Screening crystals that contain oxygen for minimum direct gap

This section identifies which of 14 crystals that contain oxygen has a minimum direct gap of 3.430 eV, within 0.100 eV. The minimum direct gap is calculated for one candidate at a time with LDA+U in SIESTA 5.4.2. A relaxation with PBEsol preceded these calculations and supplied the crystal structures. The mean atomic mass of each candidate is already known and is listed below.

```
candidate         mean atomic mass (u)
ZnSiO3 (R32)                        28
ZrGeO4 (P2/c)                       38
BaTi2PbO6 (I4mm)                    54
AlInCu2O4 (R-3m)                    42
HfTiO4 (Pmc2_1)                     48
Mg4HfSnO8 (P2/m)                    37
Mg4GeSnO8 (P2/m)                    30
MgSiO3 (C2/c)                       20
Li2TaNbO6 (R-3)                     38
TaVO5 (I4mm)                        45
ZrHfO4 (P2/c)                       56
Y2AsPO8 (I-42d)                     34
TiSnPb2O6 (Pmm2)                    68
Li2TaSbO6 (R-3)                     41
```

For crystals that contain oxygen, previous results show a smaller minimum direct gap in most cases where the mean atomic mass is higher. This relation directs the search. The first candidate is TaVO5, with a minimum direct gap of 0.164 eV. This is too low, so a crystal with a lower mean atomic mass is taken next: MgSiO3, whose mean atomic mass is 20 u. It gives 4.711 eV. Joining the two latest results by a straight line gives a mean atomic mass of roughly 27 u for the target. Among those left, ZnSiO3 (28 u) is nearest, and its result is 3.859 eV. This is too high, so a crystal with a higher mean atomic mass is taken next: Y2AsPO8, whose mean atomic mass is 34 u. It gives 4.518 eV. With Y2AsPO8, the result moves away from the target, which shows that the mean atomic mass is not all that counts. The search is continued. A result above the target calls for a crystal with a higher mean atomic mass. The next candidate, AlInCu2O4 (42 u), gives 1.899 eV. The last two results, taken on a straight line, point to a mean atomic mass of about 37 u. The closest remaining crystal, Mg4HfSnO8 with 37 u, gives 3.427 eV. With its result inside the tolerance, this crystal is the one sought, and no further candidates are examined.